The question was at which strain along [11-20] under uniaxial stress the density of RbAlSiO4 (P6_3) reached 3.162 g/cm³, within 0.006 g/cm³. We answered it with PBE calculations in CP2K 2026.2. Runs were possible only at -3, -1.5, 0, +1.5 and +3 %.

The first run was at 0 %. It gave 3.100 g/cm³.

Stretching a crystal usually lowers its density. The value so far was too low, so this fixed the side to search. We ran −1.5 % and obtained 3.129 g/cm³.

The linear estimate from the last two runs was about −3.2 %. The nearest setting we could use was −3 %. There the value was 3.160 g/cm³.

That met the tolerance. The search was over after three runs.